### Share of Ni replaced by Pt needed for YNi5 (P6/mmm) to reach a target density of states near the Fermi level

Calculations with PBEsol in GPAW 26.7.0 were run to find the share of Ni replaced by Pt that brought the density of states near the Fermi level of YNi5 (P6/mmm) to 0.791 states/eV per atom within 0.020 states/eV per atom. The calculations could be set up at 0, 60, 80 and 100 % and at no other settings.

A first calculation at 60 % returned 0.935 states/eV per atom. The first value was above the target. A probe at 100 % was made next and yielded 0.678 states/eV per atom. A linear estimate from the last two results put the target at about 82 %. The run was made at 80 %, the closest setting, and gave 0.805 states/eV per atom. This satisfied the target value, 0.791 states/eV per atom, within the tolerance. The search was stopped after three runs.